The goal is a volume per atom of 13.757 Å³, within 0.300 Å³. The candidates are 14 crystals that contain oxygen. We calculate them one after the other with SevenNet-0, using SevenNet.

Each candidate has a known mean atomic mass. You find it in the following table.

| candidate | structure | mean atomic mass (u) |
|---|---|---|
| Zn2CdO3 | R3 | 49 |
| Sr3InO | Pm-3m | 79 |
| CO2 | C2/c | 15 |
| Mn2ZnO4 | I4_1/a | 34 |
| HfPb4O6 | R-3c | 100 |
| ZrGeO4 | P2_12_12 | 38 |
| NaCu3O2 | R-3m | 41 |
| KZr2BiO6 | Pmm2 | 53 |
| AlPO4 | I-4 | 20 |
| Ca2ZrTiO6 | P4mm | 32 |
| TaSbO4 | I-4m2 | 61 |
| LaAgO2 | I4_1/amd | 70 |
| HfTa3O8 | P4/mmm | 71 |
| NbPb2BiO6 | Amm2 | 81 |

Among crystals that contain oxygen, the volume per atom is mostly larger where the mean atomic mass is higher. This is known from earlier results. We choose candidates with it in mind.

Candidate 1 is KZr2BiO6. We get a volume per atom of 15.085 Å³. This is too high. So we pick a crystal with a lower mean atomic mass: Zn2CdO3, with 49 u. It gives 13.834 Å³. The search ends here, after two runs. This is the crystal we looked for.